This entry searches for the biaxial strain in the (100) plane at which the band gap of Na2Si2Se5 (Cmcm) is 2.78 eV, allowing 0.01 eV. SCAN calculations in VASP supply the values. The structures used here come from earlier relaxations with PBEsol. The setup allows runs at -2.25, -1.5, -0.75 and 0 %, with no settings in between or beyond these.

I start at 0 %, which gives 2.93 eV.

The starting point was the extreme setting, and the value it produced was too high. Because no setting lies further out, the remaining candidates are all on one side. Running -1.5 % gives 2.77 eV. The result is within the tolerance, so no further runs are needed. The search took two runs in total.